# Dependence of the density of In2Si2O7 (C2/m) on the biaxial strain in the (100) plane

Which biaxial strain in the (100) plane brings the density of In2Si2O7 (C2/m) to 5.07 g/cm³, within 0.02 g/cm³, was established by successive LDA calculations with GPAW 26.7.0. Only the settings -3, -1.5, 0, +1.5 and +3 % can be examined, as the runs are restricted to these values.

The search begins at 0 %, where the value is 5.12 g/cm³.
It is known that stretching a crystal usually lowers its density. As the result so far was too high, the search continued with +3 %, yielding 4.97 g/cm³.
From the last two runs, a linear estimate puts the target at roughly +1.0 %. The closest setting that can be used is +1.5 %, where the value is 5.04 g/cm³.
The search ended without a suitable setting. The target of 5.07 g/cm³ lies between the results for the neighbouring settings 0 % and +1.5 %, but neither comes within the tolerance. The closer of the two is +1.5 %, with 5.04 g/cm³, and a straight line between the two results reaches the target at about +0.9 %.